Which of 13 crystals of space group Pmm2 has a mean nearest-neighbour distance of 2.60 Å, within 0.04 Å? The mean nearest-neighbour distance is calculated with PET-MAD-S 1.6 in UPET, one candidate at a time.

The mean atomic mass of each candidate is already known and is listed below:

```
candidate   mean atomic mass (u)
Y2ScNb                        79
TaVP2                         73
Al4SbAs3                      57
Zn2Hg2SeS3                    88
Cd2Hg2SeS3                   100
Nb4CN3                        53
NbMo3C2N2                     54
VWC2                          65
Cu2AgAu                      108
Pb4Te2SeS                    149
Al4Sb2AsP                     57
Ga2InSbAsP                    80
BaSrTi2O6                     42
```

For crystals of space group Pmm2, the mean atomic mass and the mean nearest-neighbour distance mostly rise together in earlier results, with a higher mean atomic mass going with a larger mean nearest-neighbour distance. The choice below follows this.

We start with Ga2InSbAsP. Its mean nearest-neighbour distance comes out as 2.48 Å. With the value below the target, Zn2Hg2SeS3 is chosen for its higher mean atomic mass of 88 u. It yields 2.42 Å. For Zn2Hg2SeS3, the value moved the wrong way. The mean atomic mass alone does not decide the outcome, so we keep going. With the value below the target, Cd2Hg2SeS3 is chosen for its higher mean atomic mass of 100 u. It yields 2.57 Å. Here the search ends, since this is the crystal we wanted.